I want to know at which pressure the band gap of Si5Ge (P3m1) reaches 0.90 eV, within 0.01 eV. I answer this with GLLB-SC calculations in GPAW. The crystal structures were relaxed beforehand with PBE, not with the method used here. The available runs cover 0, 1, 2, 3 and 4 GPa and nothing in between.

Starting at 0 GPa, I obtain 0.98 eV. My first run used a setting at one end of the available range, and the value came out too high. That left only the settings on one side. I ran 1 GPa next, and it gave 0.96 eV. A linear estimate gives about 4.0 GPa. The nearest available setting is 4 GPa, and there the value is 0.87 eV. By a linear estimate from the last two runs, the target lies near 3.0 GPa. I run the closest available setting, 3 GPa, and get 0.90 eV. This lies close enough to the target of 0.90 eV, and I stopped after four runs.